## Searching among point defects in crystals that contain molybdenum for a chosen substitution energy

The aim is to find which of 9 point defects in crystals that contain molybdenum has a substitution energy of 2.59 eV, within 0.10 eV. The substitution energy is calculated with PET-MAD-S 1.6 in UPET 0.3.1, one candidate at a time. The table below gives the change in volume per atom of each candidate, taken from earlier calculations.

\begin{tabular}{lrrr}
\hline
candidate & crystal structure & defect & change in volume (\%) \\
\hline
MoP & WC type & As-doped, −0.8\% biaxial strain in the (0001) plane, cell of 36 atoms & 0.4 \\
TaWMoN3 & P3m1 & Na-doped, cell of 24 atoms & -0.3 \\
HfMoCN & P-6 & W-doped, cell of 36 atoms & 0.0 \\
WMo3N4 & P-3m1 & V-doped, cell of 32 atoms & -0.8 \\
NbMoN2 & P6\_3/mmc & Pb-doped, cell of 32 atoms & 3.3 \\
TaMo3N4 & P-6m2 & Nb-doped, cell of 32 atoms & 0.3 \\
Al5Mo & R-3c & Pb-doped, cell of 36 atoms & 2.5 \\
TaMoN & P4/nmm & V-doped, cell of 24 atoms & -1.2 \\
MoSiGe & I4mm & Re-doped, cell of 27 atoms & -0.3 \\
\hline
\end{tabular}

Among point defects in crystals that contain molybdenum, a larger change in volume per atom has mostly gone together with a higher substitution energy in earlier results, and the search uses this as a guide.

Starting with Na-doped TaWMoN3, we obtain 0.50 eV.

To raise the value toward the target, we move to a larger change in volume per atom with As-doped MoP, whose change in volume per atom is 0.4 %. Its result is 0.97 eV.

A straight line through the last two results puts the target at a change in volume per atom of about 2.8 %. Of the candidates left, Pb-doped Al5Mo (2.5 %) comes nearest, and it gave 2.56 eV.

The result falls within the tolerance, so this crystal is the one sought, found after three runs.